### Which pressure brings BaTiO3 (R3m) to the wanted volume per atom?

This report tracks a search: we vary the pressure for BaTiO3 (R3m) until its volume per atom reaches 13.19 Å³ within 0.06 Å³, calculating with PW91 in SIESTA. At present the workflow accepts just the settings 0, 2.5, 5 and 7.5 GPa.

The first run, at 5 GPa, gives 12.82 Å³.

The last run leaves the value too low. It is known that pressure lowers the volume per atom. Accordingly, the next run takes 0 GPa, giving 13.37 Å³.

A straight line through the last two runs reaches the target at about 1.6 GPa. The nearest available setting is 2.5 GPa, and it gives 13.07 Å³.

No setting meets the tolerance. The neighbouring settings 0 GPa and 2.5 GPa bracket 13.19 Å³, and 2.5 GPa comes closest with 13.07 Å³. Interpolating linearly between them puts the target at about 1.5 GPa.

The table below lists all runs described above, in the order in which we made them.

| pressure (GPa) | volume per atom (Å³) |
|---|---|
| 5 | 12.82 |
| 0 | 13.37 |
| 2.5 | 13.07 |